# Finding a crystal with a target work function among films with (0001) faces

Which of 12 films with (0001) faces has a work function of 4.449 eV, within 0.080 eV? We answer this by calculating the work function with r2SCAN in the unnamed plane-wave code, one candidate after the other. The table below lists the mean nearest-neighbour distance of every candidate, as known from earlier calculations.

\begin{tabular}{lrrr}
\hline
candidate & crystal structure & film & mean nearest-neighbour distance (Å) \\
\hline
BaMo3Se3(0001) & P6\_3/m & 11.2 Å & 2.697 \\
MgCuO3(0001) & R-3 & 18.2 Å & 1.909 \\
HfNi3(0001) & R-3m & 6.3 Å & 2.559 \\
Sr3MnN3(0001) & P6\_3/m & 5.2 Å & 2.077 \\
MoSiSn(0001) & P3\_212 & 11.7 Å & 2.587 \\
InNi3(0001) & P6\_3/mmc & 8.3 Å & 2.504 \\
Nb3S4(0001) & P6\_3/m & 6.7 Å & 2.401 \\
Co3Rh2(0001) & – & 10 Å, Rh at the surface & 2.452 \\
AlCu2Sn2(0001) & – & 13 Å, Al at the surface & 2.602 \\
Cu3Sn(0001) & P6\_3/mmc & 4.3 Å & 2.581 \\
Cu(0001) & hcp & 10.3 Å & 2.520 \\
WSiGe(0001) & P3\_212 & 6.7 Å & 2.525 \\
\hline
\end{tabular}

Among films with (0001) faces, a larger mean nearest-neighbour distance has mostly gone with a smaller work function in earlier results, and the search uses this to choose the next candidate.

The search begins with InNi3(0001), whose work function is 4.708 eV.

That is too high, so the next candidate has a larger mean nearest-neighbour distance: HfNi3(0001), with 2.559 Å. It gives 4.641 eV.

The result is above the target. We move to a crystal with a larger mean nearest-neighbour distance, AlCu2Sn2(0001) at 2.602 Å, and obtain 4.184 eV.

The result is below the target. We move to a crystal with a smaller mean nearest-neighbour distance, Cu3Sn(0001) at 2.581 Å, and obtain 4.460 eV.

This crystal therefore meets the target of 4.449 eV, and the search is complete after four runs.